For Sc2AsTe (R-3m), we look for the strain along [11-20] under uniaxial stress at which the volume per atom equals 23.015 Å³ to within 0.020 Å³. Each run uses r2SCAN in VASP 6.6.1. The setting can take the values 0, +1, +2 and +3 %, and runs at intermediate settings are not possible.

A first run at +2 % yields 23.250 Å³.

The value so far is too high. Since stretching a crystal usually gives it more volume, the next run moves to +1 %. It gives 23.137 Å³.

A straight line through the last two runs reaches the target at about -0.1 %. The nearest available setting is 0 %, which gives 23.023 Å³.

That meets the target of 23.015 Å³ within the tolerance. The search ends after three runs.